For Sc2GeSnSb2S8 (C222), we want the biaxial strain in the (001) plane at which its mean nearest-neighbour distance equals 2.6039 Å within 0.0010 Å. Runs with PBEsol in VASP settle this. Only the settings 0, +1.5, +3 and +4.5 % were available for the calculations.

The search begins at 0 %, with a result of 2.5858 Å. The value so far is too low. Since stretching a crystal usually moves its atoms apart, the next setting should lie on the side that corrects this, so we try +1.5 %, which gives 2.5955 Å. A linear estimate from the last two runs puts the target near +2.8 %, so we run at +3 %, the closest setting available, and get 2.6038 Å. With this result inside the tolerance, we can stop the search.